Identifying a crystal with the target estimated Vickers hardness among crystals that contain aluminium

Which of 11 crystals that contain aluminium has an estimated Vickers hardness of 5.58 GPa within 0.09 GPa? The estimated Vickers hardness is calculated with MACE-MPA-0+D3(BJ) in MACE, one candidate at a time. The table lists the formation energy of each candidate from previous calculations.

```json
[
  {"candidate": "Al3SbAs2", "structure": "Imm2", "formation energy (eV/atom)": -0.2949},
  {"candidate": "Al3In2As4P", "structure": "Imm2", "formation energy (eV/atom)": -0.3259},
  {"candidate": "Al3AsP2", "structure": "P3m1", "formation energy (eV/atom)": -0.5276},
  {"candidate": "Al2GaBSb4", "structure": "Pm", "formation energy (eV/atom)": 0.1084},
  {"candidate": "GaAlN2", "structure": "P3m1", "formation energy (eV/atom)": -1.0868},
  {"candidate": "Al3Ga2InAs4P2", "structure": "P1", "formation energy (eV/atom)": -0.3779},
  {"candidate": "AlGa3In2Sb3As3", "structure": "Cm", "formation energy (eV/atom)": -0.1615},
  {"candidate": "Al2GaIn5Sb2P6", "structure": "Pm", "formation energy (eV/atom)": -0.1773},
  {"candidate": "Al4GaSb4P", "structure": "R3m", "formation energy (eV/atom)": -0.1373},
  {"candidate": "Al4GaAs5", "structure": "I-4", "formation energy (eV/atom)": -0.4046},
  {"candidate": "Al3Ga2InAs2P4", "structure": "P1", "formation energy (eV/atom)": -0.4097}
]
```

The choice uses the trend found earlier for crystals that contain aluminium: a higher formation energy mostly comes with a lower estimated Vickers hardness.

For the first candidate, AlGa3In2Sb3As3, the estimated Vickers hardness is 3.82 GPa. Being too low, the result calls for a lower formation energy. Al3In2As4P, with -0.3259 eV/atom, gives 4.50 GPa. Linearly, the last two results point to a formation energy of about -0.5870 eV/atom. Among the remaining candidates, Al3AsP2 (-0.5276 eV/atom) is closest. It gives 6.07 GPa. The straight line through the last two results reaches the target near a formation energy of -0.4646 eV/atom. The nearest candidate left is Al3Ga2InAs2P4 (-0.4097 eV/atom), with 6.04 GPa. Being too high, the result calls for a higher formation energy. Al3Ga2InAs4P2, with -0.3779 eV/atom, gives 5.56 GPa. It is thus the crystal sought, identified after five runs.